Among 11 crystals of two elements, one with a maximum atomic spin moment of 1.760 μB, within 0.090 μB, was sought. The maximum atomic spin moment was calculated for one candidate at a time with FLEUR MaX-R8.1 at the PBEsol level. From earlier calculations, the following values of density of states near the Fermi level are available for the candidates.

```
candidate   structure  DOS within 0.2 eV of the Fermi level (states/eV per atom)
CoCl3       ReO3 type                                                       1.51
FeCo2            C2/m                                                       1.00
GdP         rock salt                                                       0.11
Co2Cu            P2/m                                                       1.11
AlCo             R-3m                                                       0.94
NbFe3      Cu3Au type                                                       1.06
FeNi2          I4/mmm                                                       0.84
MnFe             R-3m                                                       1.63
NbCo          WC type                                                       1.27
Co4Cu              Cm                                                       0.98
NiCu           P4/nmm                                                       1.09
```

Among crystals of two elements, a higher density of states near the Fermi level has mostly been found together with a smaller maximum atomic spin moment in earlier results. The choice of the next candidate is guided by this.

The first candidate was FeCo2, for which a maximum atomic spin moment of 2.491 μB was obtained. Since the last result was too high, a candidate with a higher density of states near the Fermi level was taken. For Co2Cu (1.11 states/eV per atom), 1.673 μB was obtained. This crystal is therefore the one that was sought, and the search is ended.